The aim is to determine at which biaxial strain in the (0001) plane the minimum direct gap of AlBiO3 (R3c) reaches 3.081 eV, within 0.005 eV. This is addressed with calculations at the RPBE level in VASP 6.6.1. The underlying structures are those obtained from an earlier relaxation with PBEsol. Calculations are available only at -3, -2, -1 and 0 %.

The search begins at 0 %, where the result is 3.110 eV. A value that is too high at the very edge of the range leaves only one direction open. Accordingly, -1 % is tried next, with a result of 3.081 eV. The result meets the target of 3.081 eV within the tolerance, so the search stops after two runs.